# Search among hydrogen interstitials for a given defect formation energy

Which of 12 hydrogen interstitials comes to a defect formation energy of 0.43 eV, within 0.03 eV? Calculations with PET-MAD-S 1.6+D3(BJ) in UPET, made one candidate at a time, answer this.

The table below lists the maximum shift of a host atom of each candidate, taken from earlier calculations.

| candidate | crystal structure | defect | max. shift of a host atom (Å) |
|---|---|---|---|
| SrAgAs | P6_3/mmc | H interstitial, cell of 25 atoms | 0.4 |
| SnSe2 | CdI2 type | H interstitial, cell of 28 atoms | 0.2 |
| Hf3N4 | Fd-3m | H interstitial, cell of 29 atoms | 0.2 |
| Al2Ga3InN6 | P3m1 | H interstitial, cell of 37 atoms | 0.2 |
| HfSnSe4 | P-3m1 | H interstitial, cell of 25 atoms | 0.4 |
| TaNbP2 | Cm | H interstitial, cell of 25 atoms | 0.0 |
| HfO2 | P2_1/c | H interstitial, cell of 25 atoms | 0.2 |
| Mo4Se3S5 | Pm | H interstitial, cell of 25 atoms | 0.0 |
| ScGa3C3 | P6_3/mmc | H interstitial, cell of 57 atoms | 0.1 |
| SiGe4 | C2/m | H interstitial, cell of 31 atoms | 0.4 |
| Ga4Te2SeS | P3m1 | H interstitial, cell of 33 atoms | 0.7 |
| CdHg3Te4 | R3m | H interstitial, cell of 33 atoms | 0.7 |

Earlier results for hydrogen interstitials show that those with a larger maximum shift of a host atom mostly have a higher defect formation energy, and I used this to guide the choice.

A first calculation for the H interstitial in SnSe2 gave 0.51 eV. As the result was above the target, the next candidate needed a smaller maximum shift of a host atom. The H interstitial in ScGa3C3, with 0.1 Å, gave 0.44 eV. That places the crystal within the tolerance, and the search among the candidates ended there.